We have 8 crystals of space group Pm-3m and want the one whose density is 5.120 g/cm³, give or take 0.400 g/cm³. Each candidate is calculated separately with PBE in the unnamed code.

The mean atomic mass is already known for every candidate, as listed below.

```
candidate  mean atomic mass (u)
Cu2Au3                      144
SiB6                         13
ScAs3Te                      79
Hf3AlN4                      77
Ga3InN4                      48
WC4                          46
VH6                           8
Lu3F2                       113
```

A rule of thumb from earlier work on crystals of space group Pm-3m: where the mean atomic mass is higher, the density is mostly higher. This guides the choice here.

For VH6, the first one tried, the density is 1.942 g/cm³. That is too low, so the next candidate should have a higher mean atomic mass: Ga3InN4, with 48 u. It gives 7.358 g/cm³. The linear estimate through the last two runs is a mean atomic mass near 31 u. The best match left is WC4, with 46 u, giving 5.638 g/cm³. We are above the target, so I chose SiB6, which has a lower mean atomic mass (13 u). The calculation gives 2.187 g/cm³. So the search ends without a hit. Going by the results so far and the rule that guided the search, the crystal we want should have a mean atomic mass between 13 u and 46 u, but none of the candidates left untried falls in that window. The closest we got was WC4's, at 5.638 g/cm³, after four runs.